Which of 9 crystals of three elements has a band gap of 5.24 eV, within 0.10 eV? The band gap is calculated with r2SCAN0 in the unnamed code, one candidate at a time. The crystal structures were relaxed beforehand with r2SCAN.

The following table gives the mean atomic mass, already known, for every candidate.

```
candidate	mean atomic mass (u)
Zr3TiO8 (Pmm2)	37
Zn3CdO4 (R3m)	47
MgZn4O5 (C2/m)	37
Ba3In2O6 (I4/mmm)	67
InCuSe2 (I-42d)	84
SrSiO3 (cubic perovskite)	33
Zr3TiS8 (Pmm2)	48
LiNbO3 (R-3)	30
HfSiS4 (I4_1/amd)	56
```

Among crystals of three elements, those with a higher mean atomic mass have mostly been found to have a smaller band gap. The choice is guided accordingly. The first crystal calculated is SrSiO3, with a band gap of 6.09 eV. Too high a value calls for a higher mean atomic mass, and Zr3TiO8, with 37 u, is calculated next, yielding 5.30 eV. This crystal is accordingly taken as the one that was looked for, and no further crystals are examined.